**Which of the crystals that contain tantalum has the wanted band gap**

Using VASP with r2SCAN+rVV10, we calculate the band gap of 10 crystals that contain tantalum one at a time, until one reaches 2.609 eV within 0.100 eV. All structures had first been relaxed with PBE, and the calculations were then done on those structures.

The following table shows the mean atomic mass for all candidates, taken as known.

```json
[
  {"candidate": "Ta3NbCo8", "structure": "R3m", "mean atomic mass (u)": 92.3},
  {"candidate": "LaYTa2O8", "structure": "P2", "mean atomic mass (u)": 59.8},
  {"candidate": "Na2TaNbO6", "structure": "R-3", "mean atomic mass (u)": 41.6},
  {"candidate": "TaVO5", "structure": "P2/m", "mean atomic mass (u)": 44.6},
  {"candidate": "TaNbO5", "structure": "Pm", "mean atomic mass (u)": 50.6},
  {"candidate": "TaVSe4", "structure": "Cmmm", "mean atomic mass (u)": 91.3},
  {"candidate": "TaSiSnC", "structure": "Pmm2", "mean atomic mass (u)": 84.9},
  {"candidate": "TaNbN", "structure": "P4/nmm", "mean atomic mass (u)": 96.0},
  {"candidate": "TaNbAl2O8", "structure": "Cm", "mean atomic mass (u)": 38.0},
  {"candidate": "TaNbS5", "structure": "Pm", "mean atomic mass (u)": 62.0}
]
```

For crystals that contain tantalum, earlier results suggest a simple trend: the mean atomic mass and the band gap tend to move in opposite directions, so a higher mean atomic mass mostly means a smaller band gap. We let this trend guide the search.

The first candidate is TaVO5, and its band gap comes out as 0.400 eV.

The result is below the target. We therefore choose a candidate with a lower mean atomic mass, namely TaNbAl2O8 at 38.0 u, and obtain 3.487 eV.

The last two results give a linear estimate. The target should lie at a mean atomic mass of about 39.9 u. Among those left, Na2TaNbO6 is closest at 41.6 u. It yields 2.652 eV.

With this, the target of 2.609 eV is met, and the search among the crystals ends.